# Which share of In replaced by Al gives In2AsP (Cm) the formation energy we want?

I want the formation energy of In2AsP (Cm) to come to -0.386 eV/atom, within 0.010 eV/atom, and I search for the share of In replaced by Al that achieves this with r2SCAN calculations in GPAW. Keep in mind that the calculations cover just 0, 16.7, 66.7, 83.3 and 100 %. Values in between were not computed.

At 100 %, the first result is -0.688 eV/atom. My first run already used a setting at one end of the range, and its value came out too low. That leaves only settings on one side, so I try 66.7 % next. It gives -0.572 eV/atom. The linear estimate from the last two runs is about 13 %. I use 16.7 %, the nearest available setting, which gives -0.421 eV/atom. Drawing a straight line through the last two results, I expect the target near 5 %. I run the closest available setting, 0 %, and get -0.387 eV/atom. That is within the tolerance, which ends the search.